Which pressure gives Ge3N4 (P31c) a volume per atom of 12.182 Å³, within 0.050 Å³? Runs with PBEsol in the unnamed code are used to find it. Runs are available only at 0, 4, 8 and 16 GPa.

The first run, at 0 GPa, gives 12.468 Å³.
The last result was too high. The next setting was chosen on the side indicated by a known effect. That effect is that pressure lowers the volume per atom. With 8 GPa, the value is 11.943 Å³.
From a straight line through the last two runs, the target lies at about 4.4 GPa. At 4 GPa, the nearest setting, the result is 12.195 Å³.
The target of 12.182 Å³ is reached within the tolerance. The search ends here after three runs.